Number of layers and the electron affinity of BAs (P6_3/mmc)

At which number of layers does the electron affinity of BAs (P6_3/mmc) equal 5.03 eV, within 0.04 eV? The question is answered by rev-vdW-DF2 calculations in Quantum ESPRESSO. No settings other than 1, 2, 3 and 4 layers are accessible to calculation.

The search begins at 2 layers, where the result is 4.84 eV. With the value too low and the trend unknown, the next run is placed at 4 layers, giving 5.15 eV.

The results at 2 layers and 4 layers bracket the target. The intermediate setting 3 layers gives 5.05 eV. This result lies within the tolerance, and the search ended.